Selection among crystals of space group P6/mmm that contain gold by formation energy

Among 12 crystals of space group P6/mmm that contain gold, which one has a formation energy of -0.4514 eV/atom, to within 0.0300 eV/atom? Candidates are calculated one after the other with PET-OMat-S in UPET 0.3.1. The following table gives the mean nearest-neighbour distance of each candidate, taken from previous calculations.

| candidate | mean nearest-neighbour distance (Å) |
|---|---|
| CaHfAu10 | 2.8378 |
| SrAu5 | 2.9244 |
| Ga2AuBi3 | 2.9797 |
| RbAu5 | 2.9173 |
| KAu5 | 2.9073 |
| NaAu5 | 2.8897 |
| In2Ni3Au | 2.6223 |
| LiAu2 | 2.7448 |
| ThAu2 | 2.9469 |
| BaAu5 | 2.9313 |
| BaAu2 | 3.0546 |
| LaAu2 | 2.9551 |

Among crystals of space group P6/mmm that contain gold, a larger mean nearest-neighbour distance has mostly been found together with a lower formation energy in earlier results, and the search is directed accordingly.

CaHfAu10 is taken as the first candidate. The calculated formation energy is -0.1653 eV/atom.

This is too high, so a crystal with a larger mean nearest-neighbour distance is chosen next: ThAu2, with a mean nearest-neighbour distance of 2.9469 Å. It gives -0.7444 eV/atom.

From the last two results, a linear estimate indicates a mean nearest-neighbour distance of approximately 2.8917 Å. The next candidate is therefore NaAu5 (2.8897 Å), with the result -0.2275 eV/atom.

Fitting a straight line to the last two points gives a mean nearest-neighbour distance of roughly 2.9145 Å for the target. Among the candidates left, RbAu5, with 2.9173 Å, is closest. Its result is -0.2096 eV/atom.

For RbAu5, the value departs from the target rather than approaching it. This indicates that other factors besides the mean nearest-neighbour distance play a role. The search goes on. Being above the target, this result points to a crystal with a larger mean nearest-neighbour distance. BaAu5, whose mean nearest-neighbour distance is 2.9313 Å, gives -0.4626 eV/atom.

BaAu5 meets the target with -0.4626 eV/atom, after five runs.